For GaAl3N4 (I-42m), the band gap is to be brought to 3.235 eV, within 0.008 eV, by choice of biaxial strain in the (100) plane. Each run is a calculation with PBE in VASP 6.6.1. Only the following settings are available for calculation: -4.5, -3, -1.5 and 0 %.

At 0 %, the first run yields 3.315 eV. The first run used a setting at one end of the range, and its value was too high. Only settings on one side remain, so the next run uses -3 %. It gives 3.232 eV. This meets the target 3.235 eV within the tolerance. The search ends, having taken two runs.